Screening crystals of space group P3m1 for a chosen value of the mean nearest-neighbour distance

Calculations with PBE+D3(BJ) in the unnamed code are used, one candidate at a time, to find which of 10 crystals of space group P3m1 has a mean nearest-neighbour distance of 2.39 Å to within 0.02 Å. For all candidates, the known mean atomic mass is given in the following table.

```
candidate   mean atomic mass (u)
In4Se3S                       91
AuBiS2                       118
InAuS2                        94
B5Sb3N8                       33
Ta2W2Se7S                    110
VReSeS3                       69
Sc2TeSe                       74
ReW3Se3S5                     95
Nb2SeO3                       52
Hf4PtSe8S2                   107
```

As earlier results for crystals of space group P3m1 show, those with a higher mean atomic mass tend to have a larger mean nearest-neighbour distance, which serves as a guide in choosing candidates.

With InAuS2 as the first candidate, the result is 2.47 Å.

Next comes In4Se3S, chosen for its lower mean atomic mass of 91 u because the last result was too high, and it yields 2.63 Å.

Moving away from the target, the result for In4Se3S runs against the rule of thumb, and mean atomic mass evidently is not all that counts. The search goes on. With the value too high, VReSeS3 follows, having a lower mean atomic mass of 69 u. It gives 2.38 Å.

Since the result is close enough to the target of 2.39 Å, this is the crystal sought, found after three runs.